For SiGeN2O (Cm), which biaxial strain in the (001) plane gives a minimum direct gap of 3.14 eV, within 0.03 eV? We answer this with calculations in VASP, using BLYP. All structures had first been relaxed with PBE, and the calculations were then done on them. Runs are possible at -1.5, 0, +1.5 and +3 % and at no other settings.

The first run, at 0 %, gives 3.33 eV. The value is too high. A single run cannot tell us in which direction to move, so we try +1.5 % next, which gives 3.15 eV. The value lies inside the tolerance, so the search finishes with two runs.